The task is to find the strain along [0001] under uniaxial stress for which the uniaxial stress of NbMo2N3 (P-6) equals -6.533 GPa, allowing 0.700 GPa. Runs are done with r2SCAN in VASP. Only -1.5, -0.75, +0.75 and +1.5 % can be run, and nothing else is available.

Began at -0.75 % and got -3.357 GPa. As the value is too high and more stretching needs more tensile stress, the search moves to -1.5 %. This gives -6.879 GPa. The run at -1.5 %, with -6.879 GPa, is close enough to -6.533 GPa. Total: two runs. The runs, interpolated, would give exactly -6.533 GPa at about -1.426 %.